### Finding the biaxial strain in the (0001) plane that gives Al2AsP (P3m1) its wanted density

The task: find the biaxial strain in the (0001) plane that gives Al2AsP (P3m1) a density of 2.991 g/cm³, within 0.008 g/cm³. We use GFN1-xTB in tblite 0.8.0. Only the settings 0, +1.2, +2.4 and +3.6 % are available for a run, and the search stays within them.

The first run, at 0 %, gives 3.094 g/cm³. The current result is too high. Since stretching a crystal usually lowers its density, the next run moves to +2.4 %, which gives 2.986 g/cm³. The result falls within the tolerance, which completes the search. An interpolation between the runs places exactly 2.991 g/cm³ at about +2.29 %.